A search over the biaxial strain in the (0001) plane for a given density of LiAg3 (P6_3/mmc)

Using PBEsol in the unnamed plane-wave code, we searched for the biaxial strain in the (0001) plane at which the density of LiAg3 (P6_3/mmc) equalled 8.523 g/cm³ within 0.020 g/cm³. Runs could be carried out only at 0, +1, +2 and +3 %, so the search was restricted to these settings.

The search started with a run at 0 %, which gave 8.558 g/cm³. The result so far was too high. Since stretching a crystal usually lowers its density, the next run used +2 %, which gave 8.385 g/cm³. The target lay between the results at 0 % and +2 %, so the next run was made at +1 %, between the two. It gave 8.470 g/cm³. Between 0 % and +1 % there were no further settings to try. The target, 8.523 g/cm³, lay between their results, and both missed it by more than the tolerance. The closest result was 8.558 g/cm³, from 0 %. A linear interpolation reached the target at about +0.4 %.